## Looking among crystals of space group R3m for one with a given band gap

The question is which of 12 crystals of space group R3m has a band gap of 1.490 eV, within 0.060 eV. The band gap is calculated with rSCAN in VASP, one candidate at a time.

For all candidates, the mean atomic mass is known beforehand:

| candidate | mean atomic mass (u) |
|---|---|
| Al2GaInP4 | 45 |
| GaHgSbTe | 130 |
| AlInSbN | 69 |
| Al3Ga2As3P2 | 51 |
| In2B3Sb4P | 78 |
| MnCdTe2 | 106 |
| Li2Cd4AuPt | 107 |
| Al3InP4 | 40 |
| GaHgSbSe | 118 |
| Al3InSb4 | 85 |
| Al3InAs4 | 62 |
| B2SbAs | 55 |

For crystals of space group R3m, earlier results suggest that a higher mean atomic mass usually comes with a smaller band gap, so the choice follows that trend.

For Al3InSb4, the first candidate, the calculation gives 1.120 eV.

The value falls short, so the choice falls on AlInSbN, which has a lower mean atomic mass of 69 u. It gives 0.000 eV.

That moved away from the target for AlInSbN, so the rule based on mean atomic mass clearly has limits. With the last result too low, Al3InP4 follows (mean atomic mass 40 u, which is lower), and it gives 1.476 eV.

It falls within the tolerance, so the crystal has been found.